This section asks which biaxial strain in the (001) plane gives Ni3PdSi4 (Pm) a volume per atom of 12.62 Å³, within 0.01 Å³. Each run is a PBEsol calculation in Quantum ESPRESSO 7.5. We can run calculations at -0.75, 0, +0.75 and +1.5 %, and at no other settings.

Our first run is at 0 % and gives 12.53 Å³. So far the value is too low. Since stretching a crystal usually gives it more volume, the next run moves to the side that this points to, with +0.75 %, and gives 12.62 Å³. This is close enough to the target of 12.62 Å³, within the tolerance, and the search ends after two runs.